Among 9 crystals that contain bismuth, the task is to find one with a band gap of 2.6 eV, within 0.1 eV. Candidates were run with PBE in VASP, one by one. The geometries used here come from an earlier relaxation with LDA, not with the method that produced the tabulated values.

For each candidate the mean atomic mass is already known. It is listed here.

```
candidate      structure  mean atomic mass (u)
Sr2TaBiO6           I4/m                    66
LuSc2BiO6         P4/mmm                    57
Bi2Sb2Te5Se           P1                   138
PbBiClO2            Cmcm                    97
Ca2TaBiO6           I4/m                    57
Bi2Sb2Te5S            P1                   133
Bi4Sb4Te10SeS         P1                   135
LuAl2BiO6         P4/mmm                    53
CdBiClO2            Cmcm                    78
```

Earlier data on crystals that contain bismuth point the way here. Those with a higher mean atomic mass mostly show a smaller band gap.

A first calculation for Bi2Sb2Te5S yields a band gap of 0.2 eV.

Too low, so we looked for a lower mean atomic mass. The choice is LuAl2BiO6, whose mean atomic mass is 53 u, and the result is 2.6 eV.

The search is finished: this is the crystal that was sought, found after two runs.